## The maximum zone-centre phonon frequency without LO shift of crystals of space group C2: a search for a set value

The task is to find a crystal with a maximum zone-centre phonon frequency without LO shift of 1040.94 cm⁻¹, within 20.00 cm⁻¹. There are 10 crystals of space group C2 to choose from. We calculate them one by one with rigid-ion Morse in LAMMPS 22 Jul 2025. We already have the bulk modulus for all candidates from earlier calculations. They are listed below.

| candidate | bulk modulus (GPa) |
|---|---|
| Zr6SiGeO16 | 245.9 |
| ZrSi2GeO8 | 3.3 |
| Si3GeO8 | 8.9 |
| Si2GeO6 | 27.9 |
| Zr6TiGeO16 | 224.7 |
| CaZn2O3 | 116.2 |
| MgZn5O6 | 146.1 |
| Si2SnO6 | 21.9 |
| ZnSi2SnO7 | 159.2 |
| ZnSi2GeO7 | 179.3 |

Earlier results hold a useful hint for crystals of space group C2. Those with a higher bulk modulus tend to have a lower maximum zone-centre phonon frequency without LO shift. So the bulk modulus guides the search.

Our first choice is CaZn2O3. The calculated maximum zone-centre phonon frequency without LO shift is 611.09 cm⁻¹. Too low. We need a lower bulk modulus, so we take ZrSi2GeO8 (3.3 GPa). It gives 1051.20 cm⁻¹. This crystal meets the target of 1040.94 cm⁻¹. The search ends after two runs.